Screening yttrium-doped crystals for a chosen change in volume per atom

Our goal is a crystal with a change in volume per atom of 1.1 %, allowing 0.2 % either way. There are 12 yttrium-doped crystals to choose from, and each calculation, done with PBEsol in VASP, covers one of them.

Earlier calculations give the distance to the site's neighbours for each candidate, as listed here.

```
candidate	crystal structure	defect	mean distance to neighbours (Å)
BaSrZrTiO6	I-4	Y-doped, cell of 40 atoms	2.20
SrTiO3	I4/mcm	Y-doped, cell of 40 atoms	2.15
Hf2SiSnO8	I-4m2	Y-doped, cell of 24 atoms	2.15
LuCu5	I-4m2	Y-doped, −2% biaxial strain in the (001) plane, cell of 24 atoms	2.89
LaTiNO2	I2_12_12_1	Y-doped, cell of 30 atoms	2.35
ZrHfO4	P-4m2	Y-doped, cell of 24 atoms	2.28
CaSi	Cmcm	Y-doped, cell of 32 atoms	3.41
LuH2	I4/mmm	Y-doped, −2% biaxial strain in the (001) plane, cell of 24 atoms	2.18
CaSi2	R-3m	Y-doped, cell of 36 atoms	3.03
Mg2C3	Pnnm	Y-doped, cell of 40 atoms	2.41
HfTi3Be4Si4	P2/m	Y-doped, cell of 24 atoms	2.76
ZrTiMoSi6	P2	Y-doped, cell of 36 atoms	2.77
```

Earlier results for yttrium-doped crystals show that those with a larger distance to the site's neighbours mostly have a smaller change in volume per atom. We use this to guide the choice. Starting with Y-doped CaSi2, we get −0.7 %. Being below the target, the result points to a smaller distance to the site's neighbours. For Y-doped HfTi3Be4Si4 (distance to the site's neighbours 2.76 Å), the calculation gave 4.4 %. A straight line through the last two results puts the target at a distance to the site's neighbours of about 2.93 Å. Of the remaining candidates, Y-doped LuCu5 comes nearest (2.89 Å), and it gives 0.5 %. The last two results define a straight line that meets the target at a distance to the site's neighbours of around 2.87 Å. The nearest remaining crystal is Y-doped ZrTiMoSi6 (2.77 Å), which gives 1.2 %. That matches the target of 1.1 %, so the search ends with this crystal.